Search over biaxial strain in the (001) plane for KLi3GeO4 (P-1): the band gap should come to 3.591 eV within 0.004 eV. Calculations: PBEsol, SIESTA. Only the settings -1.5, -1, -0.5 and 0 % are open for runs.

Starting at 0 %, the result is 3.565 eV. The first run used a setting at one end of the available range, and its value came out too low. Only settings on one side remain, so the next run uses -0.5 %. It gives 3.593 eV. This meets the target within the tolerance, and no further runs are needed. Interpolated, the setting for exactly 3.591 eV is about -0.464 %.